Which pressure gives Cd4Te2SeS (Pm) the wanted density

Stillinger-Weber calculations in LAMMPS are used to find the pressure that gives Cd4Te2SeS (Pm) a density of 5.895 g/cm³. A result within 0.020 g/cm³ counts as a match. Runs are available only at 0, 1, 2 and 4 GPa.

First run: 5.659 g/cm³ at 0 GPa. The value so far is too low. It is known that pressure raises the density. The next setting is therefore 2 GPa. It gives 5.888 g/cm³. The result meets the target within the tolerance. No further runs are needed.